## Pressure needed to reach a target volume per atom for AlAgSeO (Pmm2)

Goal: find the pressure at which AlAgSeO (Pmm2) has a volume per atom of 21.4 Å³ within 0.5 Å³, using revPBE+D3(BJ) calculations in CP2K. At settings other than 0, 0.5, 1.5 and 2 GPa, no runs can be done.

First run: 0.5 GPa, giving 22.8 Å³. So far the result is too high. Because pressure lowers the volume per atom, the search turns to 1.5 GPa. The run there gives 20.3 Å³. No setting meets the tolerance. The neighbouring settings 0.5 GPa and 1.5 GPa bracket the target of 21.4 Å³, but neither result lies close enough. Closest is 1.5 GPa, at 20.3 Å³. A straight line between the two results reaches the target at about 1.06 GPa.